Sought here is a crystal among 11 crystals that contain magnesium with a minimum direct gap of 1.312 eV, within 0.100 eV. Values come from WC in FLEUR MaX-R8.1, one candidate at a time. Relaxation of the structures had been done with PBEsol ahead of these runs. Known values of mean atomic mass for the candidates are as follows.

| candidate | structure | mean atomic mass (u) |
|---|---|---|
| Mg2ZnO3 | I4/mmm | 27.0 |
| MgZnO2 | P3m1 | 30.4 |
| SrMg2N2 | P4mm | 32.8 |
| Mg4TeS3 | P3m1 | 40.1 |
| Mg3As2 | Pn-3m | 44.6 |
| Mg3CdSe4 | P-43m | 62.7 |
| MgCdHgS3 | P3m1 | 72.2 |
| Mg3ZnO4 | Cmmm | 25.3 |
| MgAlGaO4 | Imma | 26.4 |
| MgSc4CdO8 | F-43m | 31.8 |
| Mg3ZnO4 | Pm-3m | 25.3 |

For crystals that contain magnesium, a higher mean atomic mass has mostly gone with a smaller minimum direct gap in earlier results. The choice is guided by that.

1. A first calculation, for Mg4TeS3, returns 1.203 eV.
2. That is too low, so a crystal with a lower mean atomic mass is next: SrMg2N2, whose mean atomic mass is 32.8 u. It gives 1.362 eV.

This crystal is the one sought, matching 1.312 eV. The search ends after two runs.